The task: find the pressure at which NaV2O5 (Pmmn) has a net spin moment per atom of -0.003 μB, to within 0.006 μB. Each run is a PBEsol calculation in VASP 6.6.1. Keep in mind that runs can be done at 0, 3, 6 and 12 GPa and nowhere in between.

We start at 0 GPa and get 0.125 μB. The first result, taken at an end of the range, was too high. That leaves settings on one side only, so we go on with 3 GPa, which yields 0.124 μB.

The step helped but was too short. Continuing to 12 GPa gives 0.000 μB. That is close enough to -0.003 μB, so we stop.